At which biaxial strain in the (001) plane does the volume per atom of MnS2 (Pnnm) reach 15.9 Å³, within 0.1 Å³? Calculations with PBE in CP2K 2026.2 answer this. Runs are possible only at 0, +1.5, +3 and +4.5 %.

Start at +1.5 %. The result is 14.9 Å³. The value so far is too low. We know that stretching a crystal usually gives it more volume. So the next setting is +3 %. It gives 15.3 Å³. The last two runs give a straight line. It reaches the target at about +5.2 %. We run at +4.5 %, the nearest setting, and get 15.9 Å³. That is close enough. The search took three runs.